## Search over biaxial strain in the (11-20) plane for a chosen in-plane stress of Ti4AlInN2 (P-6m2)

For Ti4AlInN2 (P-6m2), the biaxial strain in the (11-20) plane is varied until the in-plane stress reaches -7.8 GPa within 0.7 GPa. Each run is a PET-OMAD-S calculation in UPET. No values are stored for settings other than -2.4, -1.2, +1.2 and +2.4 %.

Starting at -1.2 % gives a value of -3.7 GPa. So far the result is too high, and more stretching needs more tensile stress. This points to -2.4 % as the next setting. It gives -7.6 GPa. With the target of -7.8 GPa met within the tolerance, the search ends.